The aim is to find, among 12 crystals that contain zinc, a crystal with a minimum optical phonon frequency of 32.6 cm⁻¹ within 3.0 cm⁻¹. Candidates are calculated one after another with PET-OMat-S in UPET. Below, the bulk modulus of each candidate is given as found in earlier calculations.

<table>
<tr><th>candidate</th><th>structure</th><th>bulk modulus (GPa)</th></tr>
<tr><td>Li2NbZnO4</td><td>P-6m2</td><td>113.9</td></tr>
<tr><td>Mg2ZnCdS4</td><td>Pm</td><td>56.6</td></tr>
<tr><td>Zn2TeSe</td><td>P3m1</td><td>46.7</td></tr>
<tr><td>ZnCo</td><td>NiAs type</td><td>138.1</td></tr>
<tr><td>Li2TiZnO4</td><td>P-6m2</td><td>112.6</td></tr>
<tr><td>Mg5Zn3Se7S</td><td>R3m</td><td>49.2</td></tr>
<tr><td>Zn2Ni3Sn2</td><td>C2/m</td><td>96.4</td></tr>
<tr><td>ZnCd5Se4S2</td><td>P3m1</td><td>48.6</td></tr>
<tr><td>ZnNi2Pb</td><td>Heusler</td><td>110.7</td></tr>
<tr><td>Zn2Ni3O5</td><td>R-3m</td><td>180.8</td></tr>
<tr><td>Nd2Zn3Tl3</td><td>Pmmm</td><td>49.9</td></tr>
<tr><td>HfZn3</td><td>Fm-3m</td><td>95.1</td></tr>
</table>

Earlier results for crystals that contain zinc show that those with a higher bulk modulus mostly have a higher minimum optical phonon frequency. This guides the choice of candidates.

The first candidate is ZnCd5Se4S2, and its minimum optical phonon frequency comes out as 23.9 cm⁻¹.

Since the value is too low, we turn to Mg2ZnCdS4, with a higher bulk modulus of 56.6 GPa. The result is 55.9 cm⁻¹.

This is too high, so a crystal with a lower bulk modulus is tried next: Mg5Zn3Se7S, whose bulk modulus is 49.2 GPa. It gives 22.7 cm⁻¹.

Too low. A higher bulk modulus should help, so Nd2Zn3Tl3 (49.9 GPa) comes next and yields 33.0 cm⁻¹.

This crystal meets the target within the tolerance, which ends the search after four runs.